## Screening of crystals of space group P-62m for a given density

Which of 10 crystals of space group P-62m reaches a density of 16.6 g/cm³, within 0.3 g/cm³? We answer by computing candidates in turn with MACE-MPA-0 in MACE. The table below lists the known mean atomic mass of each candidate.

```
candidate,mean atomic mass (u)
Lu3Ga5Ni,104
Ir6Si2Ge,142
NiPtSi,94
Li6FePb2,57
PdPtSi,110
FePtSb,124
TaN,97
Zr6ZnSb2,95
HfRhGe,118
NbFeB,53
```

Earlier results for crystals of space group P-62m show that a higher mean atomic mass mostly goes with a higher density. This trend guides the choice of candidates.

We compute TaN first and obtain 14.5 g/cm³. The result is too low. We therefore pick a crystal with a higher mean atomic mass: PdPtSi, at 110 u. It gives 12.4 g/cm³. PdPtSi departs from the expected trend. Its result lies further from the target. Other factors besides the mean atomic mass must matter. Since the value is below the target, we try Ir6Si2Ge, with a higher mean atomic mass of 142 u. This gives 16.5 g/cm³. It matches 16.6 g/cm³ within the tolerance. The search ends after three runs.